Which of 12 crystals that contain boron has a density of 2.92 g/cm³, within 0.10 g/cm³? I calculated the density with PBEsol in VASP, one candidate at a time.

The mean atomic mass of each candidate is already known and is listed below.

\begin{tabular}{lrr}
\hline
candidate & structure & mean atomic mass (u) \\
\hline
Fe6Si2B & P-62m & 45 \\
AlInBN3 & P2\_1 & 32 \\
AlIn5B2P8 & Pm & 54 \\
Ga5BSb2N4 & P3m1 & 55 \\
AlB4P5 & Cm & 23 \\
In3BP4 & R3m & 60 \\
MnBO3 & R-3c & 23 \\
BaSnB2O6 & R-3 & 37 \\
Zr2InB & P6\_3/mmc & 77 \\
AlB3As2N2 & R3m & 30 \\
LaAg3B2 & P6/mmm & 81 \\
B3SbN2 & P3m1 & 30 \\
\hline
\end{tabular}

Among crystals that contain boron, earlier results show that those with a higher mean atomic mass mostly have a higher density. I used this to guide the choice.

1. For the first candidate, Zr2InB, the density is 6.66 g/cm³.
2. That is too high, so I turned next to a crystal with a lower mean atomic mass: AlB3As2N2, whose mean atomic mass is 30 u. It gives 4.50 g/cm³.
3. Too high, so I looked for a lower mean atomic mass and took AlB4P5 (23 u). The result is 2.86 g/cm³.

This crystal meets the target of 2.92 g/cm³, and I ended the search here.